Calculations with GPAW 26.7.0, using GLLB-SC, are employed to determine the biaxial strain in the (0001) plane at which the band gap of GaIn2N3 (P-3m1) equals 0.9 eV to within 0.1 eV. The geometries used here are those obtained from an earlier relaxation with PBEsol. Calculations are, however, available only at -2, -1, 0, +1 and +2 %, so the answer must be drawn from these settings alone.

At 0 %, the calculation yields 1.1 eV. The result lies above the target, but one run cannot indicate the direction to move. A second run at -1 % gives 1.3 eV. On a linear estimate, the target should be met at approximately +1.0 %. The closest setting on offer is +1 %, and there the result is 0.9 eV. The target of 0.9 eV is thereby met to within the tolerance, and the search stops here.